### Finding a crystal of chosen effective electron mass among crystals of 5 elements

This brief searches 8 crystals of 5 elements for an effective electron mass of 1.705 mₑ within 0.030 mₑ. Candidates are calculated one by one with rev-vdW-DF2 in VASP.

For each candidate, the band gap from earlier calculations is as follows.

\begin{tabular}{lr}
\hline
candidate & band gap (eV) \\
\hline
Ge2Sn6Te2Se5S & 0.62 \\
Ge4Sn4Te2Se5S & 0.56 \\
W2Mo2Te6SeS & 0.60 \\
Ge7SnTeSe5S2 & 0.63 \\
Ag2C2SN2O & 1.99 \\
Li2C2SN2O & 4.04 \\
Au2C2SN2O & 1.62 \\
Cu2C2SN2O & 1.90 \\
\hline
\end{tabular}

The choice is guided by earlier results for crystals of 5 elements: where the band gap is larger, the effective electron mass is mostly larger too.

Starting with Ge7SnTeSe5S2, the calculated effective electron mass is 0.242 mₑ. The result falls short, so a larger band gap is tried: Li2C2SN2O, at 4.04 eV, gives 1.716 mₑ. The result is close enough to the target, and the search among crystals stops here.